# TiTaGaO6 (P4_2nm): setting the volume per atom by pressure

Goal: find the pressure at which TiTaGaO6 (P4_2nm) has a volume per atom of 10.955 Å³ within 0.030 Å³, using MACE-MPA-0 calculations in MACE. Sampling is restricted to 0, 2.5, 5 and 7.5 GPa, with nothing in between.

A first calculation at 0 GPa returns 11.030 Å³. So far the result is too high. Because pressure lowers the volume per atom, the search turns to 2.5 GPa. The run there gives 10.894 Å³. Closest to the target of 10.955 Å³ is 2.5 GPa, at 10.894 Å³, but it still lies outside the tolerance, as does the other neighbouring setting. The two settings, 0 GPa and 2.5 GPa, bracket the target. A straight line between their results meets it at about 1.4 GPa.